**Screening of films with (11-20) faces for a target ionisation energy**

From 11 films with (11-20) faces, a crystal with an ionisation energy of 5.44 eV, within 0.07 eV, was sought. Each candidate was calculated individually with MS2 in GPAW. Prior to these calculations, the structures were relaxed with PBE. The band gap of each candidate, known from earlier calculations, is listed below.

| candidate | crystal structure | film | band gap (eV) |
|---|---|---|---|
| GaAuTeS(11-20) | R3m | 8.5 Å | 1.26 |
| GaP(11-20) | wurtzite | 7.8 Å | 2.03 |
| CaGa2As2(11-20) | R-3m | 4.0 Å | 1.22 |
| LiGaSe2(11-20) | R3m | 10.1 Å | 1.42 |
| Ga3SbAsP(11-20) | P3m1 | 6.2 Å | 0.44 |
| Li4IN(11-20) | R-3m | 3.9 Å | 1.62 |
| Al2O3(11-20) | R-3 | 9.7 Å | 4.02 |
| B2PN(11-20) | R3m | 10.2 Å | 0.30 |
| AlAs(11-20) | wurtzite | 12.1 Å | 1.89 |
| AlGaPN(11-20) | R3m | 7.1 Å | 1.27 |
| Al2AsP(11-20) | R3m | 17.9 Å | 1.34 |

Among films with (11-20) faces, earlier results showed that the ionisation energy was mostly higher where the band gap was larger, and candidates were chosen accordingly.

The initial candidate, AlGaPN(11-20), gave an ionisation energy of 5.65 eV.

Since the value exceeded the target, the next candidate had a smaller band gap. This was CaGa2As2(11-20) (1.22 eV), which gave 4.21 eV.

As the last result was too low, the search moved to a larger band gap and took GaAuTeS(11-20) (1.26 eV), giving 5.41 eV.

This crystal met the requirement, and the search ended after three runs.